Which pressure brings the mean nearest-neighbour distance of LiNbSe3 (R-3c) to 2.476 Å, within 0.003 Å? Calculations with vdW-DF-cx, carried out in SIESTA, settle this. Only the settings 0, 1, 2 and 4 GPa can be computed.

Starting at 1 GPa, we obtain 2.524 Å. The value so far is too high. It is known that pressure usually brings the atoms closer together. The next setting is therefore 4 GPa, on the side this points to. It gives 2.478 Å. This lies within the tolerance. The search ends here.